In this section, the shear strain between [001] and [110] was sought at which the mean nearest-neighbour distance of LiZn (Fd-3m) reached 2.65 Å to within 0.01 Å. The runs were made with PBE in VASP 6.6.1. No settings other than 0, +1.8, +3.6 and +5.4 % could be used for the runs.

Starting at 0 %, the calculation gave 2.67 Å. The first run used the extreme setting at one end of the available range, and its value was already too high. Only settings on one side of it could therefore bring the value down, and the next run used +1.8 %, which gave 2.65 Å. It fell within the tolerance, so the search stopped at this point.